Question: at which pressure does the density of SnGeSiC (Pmm2) reach 5.560 g/cm³, within 0.010 g/cm³? Calculations with PBEsol in VASP answer it. Runs can be made only at 0, 1.5, 3 and 4.5 GPa. Settings in between cannot be run.

Start at 0 GPa. Result: 5.394 g/cm³. Because pressure raises the density and the current value is too low, the next setting to try is 3 GPa. This yields 5.556 g/cm³. This lies within the tolerance. The search ends.